Screening crystals that contain cerium for a target density

We screen 15 crystals that contain cerium for a density of 7.1 g/cm³, within 0.2 g/cm³, calculating one candidate after another with PBEsol in VASP.

The candidates, with their known mean atomic mass:

```json
[
  {"candidate": "Ba2CeZrO6", "structure": "P4/mmm", "mean atomic mass (u)": 60},
  {"candidate": "Ce2SO2", "structure": "P-3m1", "mean atomic mass (u)": 69},
  {"candidate": "Ce2AlRuO6", "structure": "P4/mmm", "mean atomic mass (u)": 50},
  {"candidate": "La3Ce", "structure": "Cu3Au type", "mean atomic mass (u)": 139},
  {"candidate": "KCeTiO4", "structure": "P4/nmm", "mean atomic mass (u)": 42},
  {"candidate": "CeNiSn", "structure": "P6_3/mmc", "mean atomic mass (u)": 106},
  {"candidate": "Ce2ZrO6", "structure": "P-3m1", "mean atomic mass (u)": 52},
  {"candidate": "Na3CeF6", "structure": "Fm-3m", "mean atomic mass (u)": 32},
  {"candidate": "CeCoRu", "structure": "Imma", "mean atomic mass (u)": 100},
  {"candidate": "CeHfO4", "structure": "P4/mmm", "mean atomic mass (u)": 64},
  {"candidate": "Ce3InO", "structure": "Pm-3m", "mean atomic mass (u)": 110},
  {"candidate": "Ce3In", "structure": "Cu3Au type", "mean atomic mass (u)": 134},
  {"candidate": "CeHf", "structure": "R-3m", "mean atomic mass (u)": 159},
  {"candidate": "Li2CeP2", "structure": "P4/nmm", "mean atomic mass (u)": 43},
  {"candidate": "Ce2TiO6", "structure": "P-3m1", "mean atomic mass (u)": 47}
]
```

The choice is guided by earlier results for crystals that contain cerium: where the mean atomic mass is higher, the density is mostly higher as well. We start with CeHfO4, which gives 9.0 g/cm³. To lower the result, Na3CeF6 is chosen for its lower mean atomic mass of 32 u. It gives 3.1 g/cm³. The last two results, joined by a straight line, point to a mean atomic mass of about 54 u. The nearest candidate left is Ce2ZrO6 (52 u), which gives 7.0 g/cm³. This lies within tolerance, so this crystal is the one sought.